# A screen of crystals of space group R3 by band gap

The question here is which of 9 crystals of space group R3 reaches a band gap of 2.8 eV, within 0.1 eV. Candidates are calculated one after the other with WC, using SIESTA 5.4.2. Structural relaxation was done beforehand with PBEsol, and the values here were calculated on those structures.

Below, the candidates are listed with their mean atomic mass, which did not need to be calculated for the search.

| candidate | mean atomic mass (u) |
|---|---|
| Y2AlGaO6 | 37 |
| GaAu4Pb | 177 |
| GaAu4Sb | 163 |
| NaLiTaNbO6 | 40 |
| Co3NiSi4 | 43 |
| LaFe2RuO6 | 45 |
| AlGaBi2O6 | 61 |
| Li2TaNbO6 | 38 |
| YAlGaBiO6 | 49 |

Within crystals of space group R3, previous results show an opposite trend between the two properties: as the mean atomic mass increases, the band gap mostly decreases. The next candidate is chosen with this in mind.

1. The search starts with GaAu4Pb, whose band gap turns out to be 0.0 eV.
2. Too low, so the next choice is AlGaBi2O6, whose mean atomic mass is lower (61 u). The result is 2.9 eV.

This is the crystal that was looked for, found after two runs.